Using r2SCAN in the unnamed code, we calculate the electron affinity of 13 films that contain silicon one by one until we find an electron affinity of 2.81 eV within 0.07 eV. We did not relax the structures again, since they had already been relaxed with PBEsol.

Before starting, it helps to collect what earlier calculations tell us about the band gap of each candidate:

| candidate | crystal structure | film | band gap (eV) |
|---|---|---|---|
| Y2Sc2Si3(11-20) | P-6m2 | 4.7 Å | 0.170 |
| SiO2(010) | Pna2_1 | 14.1 Å | 4.409 |
| Si2Ge4Sn3C(100) | Imm2 | 4.0 Å | 0.524 |
| SiGe2Sn(11-20) | P3m1 | 6.2 Å, H-capped | 2.098 |
| Hf2VSi3C6(11-20) | – | 10 Å, V at the surface | 0.563 |
| HfSiO4(100) | Pmn2_1 | 8.9 Å | 3.749 |
| Si3GeC(010) | Cm | 3.5 Å | 1.005 |
| TiSiN2O(010) | Cc | 8.7 Å | 2.099 |
| Si2GeC(100) | Pmn2_1 | 8.5 Å | 0.478 |
| Si2Ge3Sn(11-20) | P3m1 | 4.0 Å, H-capped | 2.303 |
| Si4Ge3SnC2(010) | Cm | 3.6 Å | 1.037 |
| Sc2Si2O7(110) | C2/m | 5.1 Å | 4.293 |
| Si9C(11-20) | R3m | 3.7 Å | 0.769 |

Earlier results for films that contain silicon show that those with a larger band gap mostly have a smaller electron affinity. We use this to decide which candidate to try next.

Starting with SiGe2Sn(11-20), we find an electron affinity of 3.07 eV. That is too high, so the next candidate has a larger band gap: Si2Ge3Sn(11-20), with 2.303 eV. It gives 2.83 eV. The search ends here, since this is the crystal we wanted.